### Finding the pressure at which WC (WC type) has the c-axis product of resistivity and mean free path we want

Take WC (WC type). We change its pressure until the c-axis product of resistivity and mean free path is 28.536 ×10⁻¹⁶ Ω m², within 0.070 ×10⁻¹⁶ Ω m². The calculations are PBE, done in VASP. There are runs at 0, 4, 8 and 12 GPa. Those are the only settings we can use.

At 0 GPa, the first run gives 29.964 ×10⁻¹⁶ Ω m². With the extreme setting yielding an excessive value in the first run, the remaining candidates all lie on a single side. The subsequent calculation at 8 GPa returns 29.062 ×10⁻¹⁶ Ω m². Draw a straight line through the last two runs. It hits the target at about 12.7 GPa. The nearest setting we can use is 12 GPa, and it gives 28.585 ×10⁻¹⁶ Ω m². This is close enough to 28.536 ×10⁻¹⁶ Ω m². We are done, after three runs.